**Search for the biaxial strain in the (001) plane that gives Ge2Sn4Te3Se3 (P2/m) a target strain normal to the plane**

At which biaxial strain in the (001) plane does Ge2Sn4Te3Se3 (P2/m) have a strain normal to the plane of 0.900 %? A deviation of up to 0.090 % is accepted. The search uses LDA calculations run in CP2K 2026.2. Calculations can be performed at -1, -0.5, +0.5 and +1 % and at no other setting.

Run 1: +0.5 %. Result: -0.452 %.

Status: the value is too low. Known relation: a crystal that is stretched in a plane usually gets thinner across it. Next setting: -1 %. Result: 0.950 %.

The target of 0.900 % is met within the tolerance. The search stops here.